## Crystals that contain germanium: search for a set density of states near the Fermi level

This search looked for a crystal among 12 crystals that contain germanium whose density of states near the Fermi level came to 0.14 states/eV per atom within 0.01 states/eV per atom, calculating each candidate in turn with r2SCAN+rVV10 in the unnamed code. The crystal structures had been relaxed beforehand with PBEsol. The known values of mean atomic mass for the candidates were:

```
candidate         mean atomic mass (u)
Ge3Sn4Pb (Pm)                   112.49
Co4Si3Ge (Pm)                    49.08
CoNiSiGe (P2_1)                  54.59
Ni2SiGe (P2_1)                   54.53
Pd4Si3Ge (Pm)                    72.82
SiGe3Sn4 (Pm)                    90.10
Pt4Si3Ge (Pm)                   117.15
CoAgGe2 (Pmn2_1)                 78.02
Ti2Pt2Si3Ge (Pm)                 80.35
GeSnPb3C3 (P3m1)                106.12
Pd2Pt2Si3Ge (Pm)                 94.99
Ni2Pt2Si3Ge (Pm)                 83.05
```

In earlier results for crystals that contain germanium, those with a higher mean atomic mass had mostly shown a lower density of states near the Fermi level. The candidates were selected on this basis. Calculation began with Ni2SiGe, whose density of states near the Fermi level came out at 0.33 states/eV per atom. This was too high, so a crystal with a higher mean atomic mass came next: Ni2Pt2Si3Ge, with 83.05 u. It gave 0.22 states/eV per atom. A straight line through the last two results put the target at a mean atomic mass of about 103.79 u. Of the remaining candidates, GeSnPb3C3 (106.12 u) came nearest and gave 0.14 states/eV per atom. With this result, the crystal that had been sought was found after three runs.